Using mBJ in VASP, we search for the biaxial strain in the (001) plane at which Ba2Bi2O5 (P2_1/c) has a band gap of 2.79 eV, to within 0.01 eV. Prior to these calculations, the structures were relaxed with r2SCAN. Calculations are available only at -2.4, -1.2, 0, +1.2 and +2.4 %.

The calculation at 0 %, the starting point, gives 2.77 eV. Since the result falls short of the target and the direction of change is not yet known, a second run follows at −2.4 %, yielding 2.92 eV. Since the results at −2.4 % and 0 % bracket the target, we run at −1.2 %, between the two, and obtain 2.83 eV. The search ends unsuccessfully: −1.2 % and 0 % are neighbours whose results enclose 2.79 eV, yet both miss the tolerance. Interpolating linearly gives about −0.4 %. Of the two, 0 % is closer, at 2.77 eV.